Search over pressure for a target volume per atom of BaHfTi2O6 (P4/mmm)

The question addressed is at which pressure the volume per atom of BaHfTi2O6 (P4/mmm) reaches 10.80 Å³, within 0.04 Å³. This is answered by PBEsol calculations in VASP 6.6.1. The runs are limited to 0, 4, 8 and 16 GPa, and no other settings can be calculated.

A first run was made at 4 GPa, giving 11.39 Å³. The value obtained so far is too high. Since pressure lowers the volume per atom, the next run is made with 8 GPa, which gives 11.19 Å³.

According to a straight line through the last two points, the target lies at about 15.8 GPa. A run at the nearest setting, 16 GPa, yielded 10.83 Å³. As the target is reached within the tolerance, the search is stopped. Three runs were made in all.